This entry documents a search for the biaxial strain in the (001) plane at which Ge2SiN4 (Cc) attains a minimum direct gap of 4.41 eV (tolerance 0.03 eV), using HSE06@PBE in GPAW. All calculations start from structures previously relaxed with PBEsol. Results exist for the settings -2.4, -1.2, 0, +1.2 and +2.4 % only. Intermediate settings were not computed.

The first run, at 0 %, gives 4.25 eV. Being too low, the result calls for a second run. With no direction known from one run, +1.2 % is chosen, giving 3.97 eV. A straight line through the last two runs reaches the target at about -0.7 %. The nearest available setting is -1.2 %, which gives 4.41 eV. With this result the target of 4.41 eV is met within the tolerance, and the search ends.